**A target effective hole mass among crystals that contain selenium**

Below, 9 crystals that contain selenium are examined one at a time until one has an effective hole mass within 0.030 mₑ of 0.337 mₑ. Each effective hole mass is calculated with r2SCAN+D3(BJ) in VASP.

For each candidate, the minimum direct gap from earlier calculations is as follows.

```
candidate    structure  minimum direct gap (eV)
W2MoSe3S3           Cm                     1.66
Mo4TeSe4S3          Cm                     1.14
ScSiSe3            R-3                     1.59
ZnHgSe2          P-4m2                     0.39
Bi2Sb2Te5Se       C2/m                     0.30
ZrHf2Se2S4        C2/m                     1.18
ZrSn3Se8         P-3m1                     0.50
Ga3InSe4        P2_1/m                     1.20
Sb4Se3S3        Pmc2_1                     1.25
```

Among crystals that contain selenium, a larger minimum direct gap has mostly gone with a larger effective hole mass in earlier results. We use this to pick the next candidate.

For the first candidate, ScSiSe3, the effective hole mass comes out as 2.205 mₑ. Since the result exceeds the target, the next choice is Bi2Sb2Te5Se, whose minimum direct gap of 0.30 eV is smaller. It yields 0.139 mₑ. A linear estimate from the last two results points to a minimum direct gap of about 0.42 eV. The closest candidate left is ZnHgSe2, at 0.39 eV. It gives 0.105 mₑ. The rule of thumb fails for ZnHgSe2, whose result lies further from the target. So the minimum direct gap is not the only thing that counts. We continue the search. Since the value falls short of the target, ZrSn3Se8 was taken next because of its larger minimum direct gap of 0.50 eV. The result is 0.354 mₑ. The search therefore ends with this crystal.